## Search among crystals of space group P-6m2 for a target bulk modulus

We searched 14 crystals of space group P-6m2 for one with a bulk modulus of 96 GPa (within 10 GPa). Candidates were calculated one after another with PET-OMAD-S in UPET.

Each candidate's mean nearest-neighbour distance had been calculated earlier. These values are given below.

| candidate | mean nearest-neighbour distance (Å) |
|---|---|
| Ti4ZnSnN2 | 2.2653 |
| TiTaSi2 | 2.6495 |
| ZrHf3N4 | 2.2460 |
| Li7Mg | 3.0459 |
| Ta2MoN3 | 2.1948 |
| NbMo2CN2 | 2.1789 |
| HfGaHg | 2.7560 |
| V3MoN4 | 2.0680 |
| ZrTaCu2 | 2.7665 |
| Al3Ag | 2.8001 |
| NbVN2 | 2.1123 |
| Li7Zn | 2.8547 |
| Y5GaN6 | 2.2529 |
| Mo2AsP | 2.4614 |

For crystals of space group P-6m2, earlier results indicated that the bulk modulus is mostly lower where the mean nearest-neighbour distance is larger. The choice was guided by this.

We started with NbVN2, which gave 305 GPa. Too high. The next candidate, HfGaHg, had a larger mean nearest-neighbour distance of 2.7560 Å and came out at 116 GPa. A linear estimate gave about 2.8241 Å for the mean nearest-neighbour distance. The closest candidate left was Al3Ag, with 2.8001 Å, and it came out at 92 GPa. The result was within the tolerance, and the search ended with this crystal.